### Biaxial strain in the (100) plane as a control parameter for the volume per atom of Ca2FeSbO6 (P2_1/m)

The question is at which biaxial strain in the (100) plane the volume per atom of Ca2FeSbO6 (P2_1/m) reaches 12.776 Å³, within 0.030 Å³. We answer it with PBE calculations in VASP. Keep in mind that calculations are possible at 0, +1.5, +3 and +4.5 % and at no other settings.

The first run, at 0 %, gives 12.120 Å³. Known from physics: stretching a crystal usually gives it more volume. With the current value too low, the search moves to +1.5 % and obtains 12.334 Å³.

A straight line through the two latest points gives about +4.6 %. We run the nearest available setting, +4.5 %, and get 12.758 Å³. That is close enough to the target, and no further run is needed.

The following table summarises the runs in the sequence in which they were performed.

```
strain (%)  volume per atom (Å³)
0                         12.120
1.5                       12.334
4.5                       12.758
```